**Finding the thickness of a film with (110) faces that gives FeCo (CsCl type) the wanted density of states near the Fermi level**

Using revPBE in SIESTA, we look for the thickness of a film with (110) faces at which the density of states near the Fermi level of FeCo (CsCl type) equals 0.56 states/eV per atom to within 0.01 states/eV per atom. Before the calculations, all structures were relaxed with a different method, PBE. Keep in mind that calculations are available only at 6, 8, 10 and 12.1 Å, so the answer has to be one of these settings.

Starting at 10 Å, we find 0.61 states/eV per atom.

Since the result lies above the target and a single run shows no trend, we add a run at 12.1 Å. It gives 0.56 states/eV per atom.

This meets the target of 0.56 states/eV per atom within the tolerance, so no further runs are needed.